At what share of Sr replaced by Ba does the lattice parameter b of SrZrO3 (Pnma) come to 8.3403 Å, within a tolerance of 0.0090 Å? Calculations with PBE in VASP 6.6.1 are used to find out. For this question the available runs cover 0, 25, 50, 75 and 100 % only.

The search begins at 0 %, where the result is 8.2640 Å. The opening run sat at the end of the available range and fell short of the target. Only one direction is left to try, so 25 % follows, with a result of 8.3118 Å. A straight line through the last two runs reaches the target at about 40 %. The nearest available setting is 50 %, which gives 8.3444 Å. The result lies within the allowed deviation from the target, so the search ends after three runs.